Identifying a crystal with the target formation energy among crystals that contain aluminium

The aim is to find, among 10 crystals that contain aluminium, a crystal whose formation energy is within 0.020 eV/atom of -0.382 eV/atom. Each candidate is calculated in turn with PBE in VASP 6.6.1. The mean atomic mass of each candidate is already known:

```
candidate,mean atomic mass (u)
Al2GaSb2As (P3m1),73.7
AlMoN2 (P6_3/mmc),37.7
Ga3AlN4 (Pm),36.5
ScAl5N6 (P31m),22.0
AlAuTe2 (R-3m),119.8
AlGa3Ni6Au6 (P-6m2),110.6
Al5Ga3As8 (P3m1),59.0
AlGa2Sb3 (P3m1),88.6
NbAlCo (Amm2),59.6
La5Al9Ni6 (R-3m),64.5
```

Previous results for crystals that contain aluminium link a higher mean atomic mass mostly to a higher formation energy, and the choice is based on this.

We start with Ga3AlN4, whose formation energy comes out as -0.699 eV/atom. Being too low, the result calls for a higher mean atomic mass. La5Al9Ni6, with 64.5 u, gives -0.268 eV/atom. From the last two results, a straight line suggests a mean atomic mass of about 57.1 u. Al5Ga3As8, with 59.0 u, is nearest among the rest and gives -0.426 eV/atom. The value falls short of the target, so NbAlCo, with a higher mean atomic mass of 59.6 u, comes next and gives -0.377 eV/atom. The search therefore ends here, with this crystal as the one sought.